### Search among point defects in crystals that contain gallium for a given defect formation energy

The task is to find, among 9 point defects in crystals that contain gallium, one whose defect formation energy is 2.8 eV within 0.1 eV. Calculations use PBE in GPAW, one crystal at a time. Earlier calculations give the following maximum shift of a host atom for the candidates.

| candidate | crystal structure | defect | max. shift of a host atom (Å) |
|---|---|---|---|
| AlGaH6 | Imma | H vacancy (next to 1 Al and 1 Ga), cell of 31 atoms | 0.19 |
| Ga2InAu2 | P6_3/mmc | Au-on-Ga antisite, cell of 30 atoms | 0.20 |
| LiGaSe2 | R3m | Ga-on-Li antisite, cell of 28 atoms | 0.21 |
| Ga4C3 | R-3m | C vacancy (6-fold site), cell of 27 atoms | 0.06 |
| GaInCu2S4 | I-4 | In-on-Cu antisite (site 2 of 2), cell of 32 atoms | 0.26 |
| AlGaCu2S4 | P-3m1 | Al vacancy, cell of 31 atoms | 0.41 |
| ScAlGa4As6 | Cm | As vacancy (site 4 of 6), cell of 35 atoms | 0.47 |
| AlGaInAs3 | Cm | As vacancy (site 1 of 6), cell of 23 atoms | 0.81 |
| GaGeTe | – | Ge-on-Te antisite, sheet, cell of 24 atoms | 0.04 |

Guide for point defects in crystals that contain gallium, from earlier results: a larger maximum shift of a host atom mostly comes with a higher defect formation energy.

For the Au-on-Ga antisite in Ga2InAu2, the first candidate, the result is 0.6 eV. That is too low, so a crystal with a larger maximum shift of a host atom is next: the As vacancy in ScAlGa4As6, at 0.47 Å. It gives 2.4 eV. Too low. Next comes the As vacancy in AlGaInAs3, with a larger maximum shift of a host atom of 0.81 Å, giving 2.7 eV. This crystal is the one looked for, found after three runs.